The biaxial strain in the (001) plane is sought at which Cd4Te3Se (P-43m) has a mean nearest-neighbour distance of 2.7070 Å, to within 0.0009 Å. The mean nearest-neighbour distance is calculated with PBEsol using GPAW 26.7.0. Runs can be performed at -1.6, -0.8, 0, +0.8 and +1.6 %, and at no other setting.

A first calculation at 0 % gives 2.7121 Å. It is known that stretching a crystal usually moves its atoms apart. As the value was too high, the search moved to −1.6 %, and the result was 2.7029 Å. Linear estimation from the last two runs places the target near −0.89 %. The closest available setting, −0.8 %, gives 2.7075 Å. The result agrees with the target of 2.7070 Å within the tolerance, so no further runs were made.

Table of all runs, listed in the order in which they were carried out:

| strain (%) | mean nearest-neighbour distance (Å) |
|---|---|
| 0 | 2.7121 |
| −1.6 | 2.7029 |
| −0.8 | 2.7075 |